### Which biaxial strain in the (001) plane gives NaGa4 (I4/mmm) the wanted volume per atom

This exercise finds the biaxial strain in the (001) plane giving NaGa4 (I4/mmm) a volume per atom of 18.974 Å³, within 0.070 Å³. All runs are r2SCAN calculations in VASP. The choice of settings is limited to -3.6, -2.4, -1.2 and 0 %.

We start at −3.6 % and obtain 18.395 Å³.

The value so far is too low. Since stretching a crystal usually gives it more volume, the next run uses −2.4 %. It gives 18.763 Å³.

A straight line through the last two runs reaches the target at about −1.7 %. The nearest available setting is −1.2 %, which gives 19.132 Å³.

The search ends without a setting inside the tolerance. The results for −2.4 % and −1.2 %, which are neighbours, enclose the target of 18.974 Å³. Of these, −1.2 % comes closest with 19.132 Å³. Drawing a straight line between them gives about −1.7 % for the target.